The target is an estimated Vickers hardness of 10.2 GPa within 0.5 GPa. Candidates are 12 crystals of space group Cm that contain carbon, calculated successively with PET-OMAD-S in UPET 0.3.1.

Each candidate's mean nearest-neighbour distance, taken from earlier calculations, is listed in the table.

| candidate | mean nearest-neighbour distance (Å) |
|---|---|
| Si5SnC6 | 1.898 |
| Si10GeC | 2.205 |
| Si8SnC3 | 1.939 |
| Si9C | 2.174 |
| Si4Ge5Sn2C | 2.270 |
| Ge7Sn3C2 | 2.280 |
| Si7GeC2 | 2.011 |
| Si2GeSnC2 | 2.034 |
| SiGe4SnC6 | 1.957 |
| Ge11C3 | 2.129 |
| Si7Ge2C | 2.184 |
| Si4GeSnC4 | 1.959 |

Earlier results show that crystals of space group Cm that contain carbon with a larger mean nearest-neighbour distance mostly have a lower estimated Vickers hardness. The selection follows this trend. The first candidate, Si8SnC3, gives 11.7 GPa. Since the value lies above the target, we turn to SiGe4SnC6, whose mean nearest-neighbour distance is larger at 1.957 Å. It gives 19.4 GPa. SiGe4SnC6 departs from the expected trend, moving away from the target. Factors beyond the mean nearest-neighbour distance matter, and the search continues. To lower the result, the next candidate has a larger mean nearest-neighbour distance: Si10GeC at 2.205 Å, yielding 8.5 GPa. The linear estimate is a mean nearest-neighbour distance of about 2.166 Å. Si9C, whose mean nearest-neighbour distance is 2.174 Å, comes nearest and gives 9.0 GPa. Joining the last two results by a straight line gives a mean nearest-neighbour distance of about 2.100 Å for the target. Ge11C3, with 2.129 Å, is nearest and gives 8.7 GPa. The result of Ge11C3 moved away from the target, against the rule of thumb, so the mean nearest-neighbour distance is not all that counts. The search continues. To raise the result, the next candidate has a smaller mean nearest-neighbour distance: Si7GeC2 at 2.011 Å, yielding 10.3 GPa. With this result, the crystal matching 10.2 GPa is found.